The aim is a crystal among 8 crystals of two elements whose effective electron mass is 0.114 mₑ, within 0.010 mₑ. The effective electron mass is obtained with WC in FLEUR MaX-R8.1 for one candidate after another. Before these calculations, all structures had been relaxed with PBEsol. Earlier calculations give the band gap for every candidate, as listed below.

```
candidate    structure  band gap (eV)
BAs        zinc blende           1.10
ZnO        zinc blende           0.61
Cs2O              R-3m           0.99
AlAs       zinc blende           1.35
BN            wurtzite           5.01
GaAs       zinc blende           0.35
NaCl         rock salt           5.05
K2O             rutile           0.78
```

The choice among crystals of two elements is guided by earlier results. Within crystals of two elements, a larger band gap mostly comes with a larger effective electron mass.

For GaAs, the first candidate, the effective electron mass comes out as 0.021 mₑ. Since the value is below the target, AlAs is chosen for its larger band gap of 1.35 eV. Its result is 0.309 mₑ. A linear estimate from the last two results gives a band gap of about 0.67 eV. Of the remaining candidates, ZnO (0.61 eV) is closest. It yields 0.116 mₑ. This crystal satisfies the target, and no further candidates are needed.